The target is a surface energy of 1.268 J/m², within 0.040 J/m², and the candidates are 11 films with (11-20) faces that contain oxygen. Calculations with PET-OMat-S+D3(BJ) in UPET 0.3.1 are run for one of them at a time. From earlier calculations we already know the mean nearest-neighbour distance of every candidate. They are collected here.

```
candidate,crystal structure,film,mean nearest-neighbour distance (Å)
Gd2O3(11-20),P-3m1,7.4 Å,2.21
SrSb2O6(11-20),P-31m,10.7 Å,2.03
LiNbO3(11-20),R3c,7.7 Å,1.90
Ba2SO(11-20),R-3m,4.1 Å,2.60
CdSnO3(11-20),R-3,11.0 Å,2.09
LaLuO3(11-20),P3m1,7.5 Å,2.18
BaSrO2(11-20),R-3m,9.6 Å,2.52
ZnHgO2(11-20),P3m1,8.3 Å,1.98
NaCoO2(11-20),R-3m,8.7 Å,2.00
MgZnO2(11-20),R3m,4.9 Å,1.90
AlGaO3(11-20),R3c,9.9 Å,1.86
```

In earlier results for films with (11-20) faces that contain oxygen, the mean nearest-neighbour distance and the surface energy mostly move in opposite directions: a larger mean nearest-neighbour distance tends to come with a lower surface energy. This informs which candidate we take. Our first choice is Ba2SO(11-20). The result is 0.490 J/m². That is too low, so we turn to a crystal with a smaller mean nearest-neighbour distance: LaLuO3(11-20), whose mean nearest-neighbour distance is 2.18 Å. It gives 1.283 J/m². The search is complete after two runs, since this crystal meets the requirement.